Among 12 films that contain gallium, one was sought whose work function came to 4.16 eV, to within 0.03 eV. The candidates were calculated one by one with PBEsol, using GPAW 26.7.0. For each candidate, the mean nearest-neighbour distance was available from previous calculations, as the table shows.

```
candidate        crystal structure                     film  mean nearest-neighbour distance (Å)
Nb2GaRh(110)                  Pmmm                    4.6 Å                               2.6530
Ta4GaSe8(001)                F-43m                   15.5 Å                               2.4869
Ga4Au3Sb2(111)                   –  10 Å, Sb at the surface                               2.6462
Ga3SbAs2(010)                 Imm2                    6.2 Å                               2.4970
GaBi(110)              zinc blende                   13.4 Å                               2.7304
AlGa4As5(100)                  I-4                    4.5 Å                               2.4895
GaIn4Te5(100)                 C2/m                   12.4 Å                               2.9415
Ga13W6Si2(100)                   –  14 Å, Si at the surface                               2.5990
Al4Ga5In(10-10)                  –   8 Å, In at the surface                               2.7910
La2MnGa6(111)                Fm-3m                    5.1 Å                               2.6128
Mn2AlGaGe2(001)                  –  12 Å, Ga at the surface                               2.5680
MnGaCo2(110)               Heusler                    6.0 Å                               2.3949
```

For films that contain gallium, earlier work had found that the work function tended to be smaller when the mean nearest-neighbour distance was larger. This served as a guide in choosing candidates.

The first crystal calculated was Nb2GaRh(110). Its work function came out at 4.70 eV. As the value was above the target, Al4Ga5In(10-10) was calculated next, having a larger mean nearest-neighbour distance, 2.7910 Å. It gave 4.02 eV. By a linear estimate through the last two results, the target lay at a mean nearest-neighbour distance of about 2.7626 Å. Of those not yet calculated, GaBi(110), at 2.7304 Å, came closest. It gave 4.12 eV. After three runs, the search was brought to a close with no crystal found. The results gathered up to that point, read according to the guiding rule, placed the mean nearest-neighbour distance of the sought crystal between 2.6530 Å and 2.7304 Å. No remaining candidate had a value in that interval, and the closest result had been 4.12 eV for GaBi(110).